This entry records a search among 14 crystals of space group Pmm2 for a density of 7.967 g/cm³, within 0.200 g/cm³. I run PBE in VASP for one candidate at a time.

The candidates and their mean atomic masses, which are already known:

\begin{tabular}{lr}
\hline
candidate & mean atomic mass (u) \\
\hline
KTiSO & 34 \\
TaVP2 & 73 \\
Sr2ScTaO6 & 50 \\
Ta3NbSe10 & 102 \\
Zn3CdTeSe2S & 78 \\
CsInTeSe & 114 \\
TiTaCu2 & 89 \\
AlCu6Bi & 77 \\
Si4GeSn3 & 68 \\
Ga6AsP5 & 54 \\
Al2GaBN4 & 24 \\
Ni4SbAs3 & 73 \\
ZrTaSi2 & 82 \\
HfTiW2Si4 & 88 \\
\hline
\end{tabular}

In earlier results for crystals of space group Pmm2, the mean atomic mass and the density mostly rise together, with a higher mean atomic mass usually meaning a higher density. This guides my choice. The first run, on TiTaCu2, gives 9.834 g/cm³. The result is too high. Next is Si4GeSn3, whose mean atomic mass is lower at 68 u, and it gives 4.295 g/cm³. Going by a straight line through the last two results, the target lies near a mean atomic mass of 82 u. The closest remaining candidate is ZrTaSi2, at 82 u, which gives 8.030 g/cm³. That matches the target of 7.967 g/cm³, so the search ends here after three runs.